**Band gap among crystals that contain copper**

The task is to find, among 12 crystals that contain copper, a crystal whose band gap is 1.2 eV to within 0.1 eV. The band gap is computed with HSE06 in VASP, one crystal after another. The crystal structures had been relaxed with PBE before these calculations. The mean atomic mass is already known for every candidate and is listed below.

| candidate | mean atomic mass (u) |
|---|---|
| In2CuAgS4 (I-4) | 66.16 |
| Cu3AgSO (R3m) | 57.76 |
| CuAg2Br2Cl (P3m1) | 79.09 |
| GaCuSeS (I2_12_12_1) | 61.08 |
| LiCuI2 (P4/mmm) | 81.07 |
| CuBr (zinc blende) | 71.72 |
| InCuSe2 (P-4m2) | 84.08 |
| Li2CuBr2Cl (P3m1) | 45.45 |
| Cu4SnBi10 (R3m) | 164.18 |
| ScAlCu2O4 (P-3m1) | 32.88 |
| Cu3AgO2 (R-3m) | 55.08 |
| CsCuCl2 (Cmcm) | 66.84 |

Earlier results for crystals that contain copper show that those with a higher mean atomic mass mostly have a smaller band gap. We use this to decide which candidate to try next. Starting with InCuSe2, we find a band gap of 0.6 eV. The result is below target, so CsCuCl2, with a lower mean atomic mass of 66.84 u, is next. It gives 3.6 eV. A linear estimate from the last two points suggests a mean atomic mass near 80.63 u. The closest remaining candidate is LiCuI2, at 81.07 u, which gives 1.1 eV. This is the crystal that meets the target of 1.2 eV, so the search is complete.